Search for TaNbAg2O6 (R3): at what biaxial strain in the (0001) plane is the mean nearest-neighbour distance equal to 2.089 Å, within 0.002 Å? Each run is a PBE calculation in SIESTA. Runs are available only at 0, +1.5, +3 and +4.5 %.

The search starts at 0 %. The result is 2.048 Å. The value is too low, and stretching a crystal usually moves its atoms apart. So +1.5 % comes next. It gives 2.060 Å.

A straight line through the last two runs reaches the target at about +5.1 %. The nearest setting available is +4.5 %. It gives 2.089 Å. This meets the target of 2.089 Å. No further runs.